The aim here is to find, among 13 crystals of three elements, one with a density of 6.493 g/cm³ to within 0.200 g/cm³. Each candidate gets its own LDA calculation in CP2K, one after the other. The table gives the known mean atomic mass of each candidate.

\begin{tabular}{lrr}
\hline
candidate & structure & mean atomic mass (u) \\
\hline
CaIn2O4 & spinel & 48 \\
YAlN2 & C2/m & 36 \\
GaCdCu & Pmmm & 82 \\
GaAl3As4 & P-4m2 & 56 \\
Ca3ZnO4 & Pm-3m & 31 \\
MgZn3O4 & R3m & 36 \\
Ti2S3O & Amm2 & 35 \\
Zr5TiN6 & C2/m & 49 \\
Co2BiP & P-6m2 & 89 \\
GeSeS & P1 & 61 \\
Zn2HgSn & F-43m & 113 \\
In4Se3S & P3m1 & 91 \\
ScAl3O6 & R-3 & 22 \\
\hline
\end{tabular}

Among crystals of three elements, a higher mean atomic mass has mostly gone with a higher density in earlier results, so that is our guide here. The first candidate is Ca3ZnO4, and it gives 4.204 g/cm³. To bring the value up to the target, we chose a crystal with a higher mean atomic mass, namely GeSeS at 61 u. The result is 4.300 g/cm³. The value is too low, so we went for In4Se3S, which has a higher mean atomic mass of 91 u. It gives 5.474 g/cm³. The result is below the target, so the next pick has a higher mean atomic mass. That is Zn2HgSn, with 113 u, and it gives 9.514 g/cm³. The search ends here without a match. Going by the results so far and the rule that guided the search, the crystal we want should have a mean atomic mass between 91 u and 113 u, but none of the untried candidates falls in that range. The closest result came from In4Se3S, at 5.474 g/cm³.